### A search among crystals that contain hydrogen for a prescribed density

Which of 12 crystals that contain hydrogen has a density of 7.18 g/cm³, within 0.30 g/cm³? To answer this, the density is calculated candidate by candidate at the PBEsol level using VASP. For each candidate, the mean atomic mass is available in advance and is shown below.

```
candidate          mean atomic mass (u)
TiH (zinc blende)                 24.44
NaH (CsCl type)                   12.00
VH (NiAs type)                    25.98
TiH2 (I4/mmm)                     16.63
LiH (P6_3mc)                       3.97
BeH2 (rutile)                      3.68
NbH2 (P6/mmm)                     31.64
HgH2 (I4_1/amd)                   67.54
CoH (rock salt)                   29.97
LiHF2 (C2/m)                      11.49
Pb2H (CdI2 type)                 138.47
NaH (zinc blende)                 12.00
```

Earlier results for crystals that contain hydrogen indicate that those with a higher mean atomic mass mostly also have a higher density, and this trend guides the choice of candidates. The search starts with HgH2, yielding 8.46 g/cm³. With the value too high, a lower mean atomic mass is sought, and NbH2 (31.64 u) is selected. It returns 7.12 g/cm³. This crystal thus satisfies the target, and the search ends after two runs in total.